At which strain along [100] under uniaxial stress does the density of ScBiO3 (Pnma) reach 7.68 g/cm³, to within 0.01 g/cm³? Calculations with PBEsol in VASP answer this. No setting other than -3, -1.5, 0, +1.5 and +3 % can be run.

At 0 %, the first calculation gives 7.75 g/cm³.

+3 % is tried next because the value so far is too high and stretching a crystal usually lowers its density. The result is 7.66 g/cm³.

The target lies between the results at 0 % and +3 %, so the next run is at +1.5 %. It gives 7.71 g/cm³.

The search ends without a match. +1.5 % and +3 % are neighbours among the available settings, and their results bracket 7.68 g/cm³, yet both fall outside the tolerance. The closer one is +3 %, with 7.66 g/cm³. Linear interpolation puts the target at about +2.4 %.